The question is which pressure brings the lattice parameter a of Zr3PbO4F6 (Fm-3m) to 10.74 Å, within 0.01 Å. Each run uses PET-OMAD-S in UPET 0.3.1. Available settings for runs: 0, 4, 8, 12 and 16 GPa, and none in between.

The first run, at 0 GPa, gives 10.90 Å. The current value is too high. As pressure usually shortens the lattice parameters, the search steps to 4 GPa and obtains 10.81 Å. The last two runs, joined by a straight line, point to about 7.1 GPa. 8 GPa is the closest available and gives 10.74 Å. That meets the target of 10.74 Å within tolerance. The search stops here, after three runs.

The runs above, in sequence:

| pressure (GPa) | a (Å) |
|---|---|
| 0 | 10.90 |
| 4 | 10.81 |
| 8 | 10.74 |